### Tuning the mean nearest-neighbour distance of AlNi (CsCl type) by varying the share of Al replaced by Ge

Runs with r2SCAN+rVV10 in the unnamed plane-wave code were used to locate the share of Al replaced by Ge at which the mean nearest-neighbour distance of AlNi (CsCl type) equals 2.4745 Å to within 0.0010 Å. Calculations can only be done at 0, 25, 50, 75 and 100 %.

A first calculation at 75 % returns 2.5069 Å. The result lies above the target, so a second point is needed to find the direction. At 25 % the value is 2.4780 Å. That moved toward the target without reaching it, so the next run is at 0 %. It gives 2.4744 Å. That result is within the tolerance of the target, which ends the search. The runs, interpolated, place exactly 2.4745 Å at around 0.7 %.